The task is to find, among 12 crystals that contain lead, a crystal whose band gap is 0.585 eV, to within 0.100 eV. Each candidate is calculated in turn with PBE in the unnamed plane-wave code.

Earlier calculations already give the formation energy of each candidate, as listed in the table below.

| candidate | structure | formation energy (eV/atom) |
|---|---|---|
| MgSnPb4Te6 | P-3m1 | -0.4484 |
| BePbS2 | I4/mcm | -0.5582 |
| GeSnPb2Cl8 | Pm | -1.0541 |
| ZrTiPb2O6 | I4mm | -2.3768 |
| Cd2PbP2 | P-4m2 | 0.1242 |
| Pb4Te2SeS | Pmm2 | -0.4598 |
| Pb3Bi2 | P-3m1 | 0.0274 |
| Cd2Sn2PbS5 | I4/mmm | -0.4694 |
| InPbI3 | Cmcm | -0.7024 |
| BaSrHfPbO6 | Pmm2 | -2.4604 |
| HgPbS2 | P3m1 | -0.2466 |
| SiGe2Pb | Pmn2_1 | 0.1896 |

Earlier results for crystals that contain lead show that those with a higher formation energy mostly have a smaller band gap, and this guides the choice of candidates.

1. For the first candidate, BaSrHfPbO6, the band gap is 1.437 eV.
2. This is too high, so a crystal with a higher formation energy comes next: GeSnPb2Cl8, with -1.0541 eV/atom. It gives 2.886 eV.
3. The rule of thumb does not hold for GeSnPb2Cl8, whose result lies further from the target. Clearly more than the formation energy counts here, and we continue. With the value above the target, the search moved to Cd2PbP2, a crystal with a higher formation energy (0.1242 eV/atom), which gives 0.000 eV.
4. A straight line through the last two results puts the target at a formation energy of about -0.1146 eV/atom. Of the remaining candidates, HgPbS2 comes nearest, with -0.2466 eV/atom, and gives 0.615 eV.

That is close enough to 0.585 eV, and the search ends with this crystal.